Using r2SCAN in the unnamed code, we calculate the work function of 17 films that contain silicon one by one until a value of 3.190 eV, within 0.060 eV, turns up.

For each candidate, the mean nearest-neighbour distance from earlier calculations is listed here.

\begin{tabular}{lrrr}
\hline
candidate & crystal structure & film & mean nearest-neighbour distance (Å) \\
\hline
Si3SnC2(11-20) & P3m1 & 3.5 Å & 1.90 \\
NbSiAs(100) & P4/nmm & 7.0 Å & 2.56 \\
BaPt4Si4(100) & I4/m & 4.2 Å & 2.46 \\
ThCu2Si2(100) & P4/nmm & 4.1 Å & 2.45 \\
TiSiGe(001) & C2/c & 4.3 Å & 2.50 \\
CeCo2Si2(100) & I4/mmm & 5.8 Å & 2.37 \\
Ni3PtSi4(001) & – & 11 Å, Pt at the surface & 2.28 \\
Hf2Si(100) & I4/mcm & 13.0 Å & 2.70 \\
CaSiGe(11-20) & R3m & 7.8 Å & 2.58 \\
Ni3PdSi4(001) & – & 11 Å, Pd at the surface & 2.28 \\
Co2NiSi6(100) & I4/mmm & 3.8 Å & 2.27 \\
W2MoSi4Ge2(100) & Fmm2 & 4.6 Å & 2.55 \\
Hf2TaSi2(100) & P4/mbm & 10.2 Å & 2.58 \\
W2MoSi6(001) & C222 & 6.6 Å & 2.51 \\
Zr3Ti3SiGe2(10-10) & P-62m & 18.2 Å & 2.67 \\
TiVSi2Ge2(110) & F222 & 6.2 Å & 2.43 \\
CoNi2RuSi4(010) & – & 12 Å, Ru at the surface & 2.26 \\
\hline
\end{tabular}

We choose candidates with one rule in mind: in earlier results for films that contain silicon, those with a larger mean nearest-neighbour distance mostly had a smaller work function.

For CeCo2Si2(100), the first crystal calculated, the work function is 4.016 eV. That result is too high, so a crystal with a larger mean nearest-neighbour distance comes next: Hf2Si(100), whose mean nearest-neighbour distance is 2.70 Å. It gives 2.860 eV. Because the result is too low, CaSiGe(11-20) is calculated next. Its mean nearest-neighbour distance of 2.58 Å is smaller, and it yields 3.191 eV. The result is close enough to 3.190 eV, so we have found the crystal we were after.